# A target maximum zone-centre phonon frequency without LO shift among crystals of space group R-3m

This search runs through 10 crystals of space group R-3m, one calculation at a time, until one has a maximum zone-centre phonon frequency without LO shift of 149 cm⁻¹, within 20 cm⁻¹. All calculations use PBE in GPAW 26.7.0. Each candidate comes with a known mean atomic mass, as listed here.

```json
[
  {"candidate": "Sb3As", "mean atomic mass (u)": 110},
  {"candidate": "Zr2BC", "mean atomic mass (u)": 51},
  {"candidate": "Pb2SeS", "mean atomic mass (u)": 131},
  {"candidate": "KScO2", "mean atomic mass (u)": 29},
  {"candidate": "InAlN2", "mean atomic mass (u)": 42},
  {"candidate": "Ge2SeS", "mean atomic mass (u)": 64},
  {"candidate": "Sn2SeS", "mean atomic mass (u)": 87},
  {"candidate": "Sb", "mean atomic mass (u)": 122},
  {"candidate": "NaBiS2", "mean atomic mass (u)": 74},
  {"candidate": "NaRuO2", "mean atomic mass (u)": 39}
]
```

Earlier results for crystals of space group R-3m show that those with a higher mean atomic mass mostly have a lower maximum zone-centre phonon frequency without LO shift. This trend guides the choice among the candidates. The calculation for KScO2, the first candidate, gives 505 cm⁻¹. The last result lies above the target, which calls for a higher mean atomic mass. The candidate Sn2SeS, at 87 u, yields 175 cm⁻¹. This is too high, so the next candidate should have a higher mean atomic mass: Sb3As, with 110 u. It gives 176 cm⁻¹. Contrary to what the mean atomic mass suggested, Sb3As takes the result further from the target. The rule of thumb has its limits, and we carry on. To bring the value down toward the target, we take Sb, with a higher mean atomic mass of 122 u. Its result is 145 cm⁻¹. This is close enough to the target of 149 cm⁻¹, so this crystal is the one the search was looking for, found after four runs.